### The volume per atom of Dy2TeO2 (I4/mmm) as a function of biaxial strain in the (001) plane: locating a target value

Using CHGNet 0.3.0 in the chgnet package, we search for the biaxial strain in the (001) plane at which the volume per atom of Dy2TeO2 (I4/mmm) equals 19.351 Å³, give or take 0.020 Å³. Since calculations could be done at -0.75, 0, +0.75 and +1.5 % only, the question must be answered among these values.

The first run, at 0 %, gives 19.201 Å³. +1.5 % is the next choice: the value is too low, and stretching a crystal usually gives it more volume. It yields 19.482 Å³. From a straight line through the two latest points, the target should lie at roughly +0.80 %. A run at +0.75 %, the nearest setting to this, yields 19.352 Å³. This is within the tolerance, so the search ends here.

All of the calculations mentioned so far appear below, listed in the order in which they were run.

| strain (%) | volume per atom (Å³) |
|---|---|
| 0 | 19.201 |
| 1.5 | 19.482 |
| 0.75 | 19.352 |